### Volume per atom of Al4Se3S (P3m1) as a function of biaxial strain in the (0001) plane

The objective is a volume per atom of 22.409 Å³ for Al4Se3S (P3m1), to within 0.100 Å³, by adjusting the biaxial strain in the (0001) plane. Each run is a revPBE+D3(BJ) calculation in GPAW. Calculations are available only at the following settings: -3, -1.5, 0, +1.5 and +3 %.

The search begins at −3 %, which gives 21.930 Å³. With the result too low, the next setting is chosen on the side indicated by physics: stretching a crystal usually gives it more volume. The run at 0 % returns 22.971 Å³. Drawing a straight line through the two most recent results gives an estimate of about −1.6 %. At −1.5 %, the nearest setting available, the value is 22.454 Å³. The result is close enough to the target, and the search stops after three runs.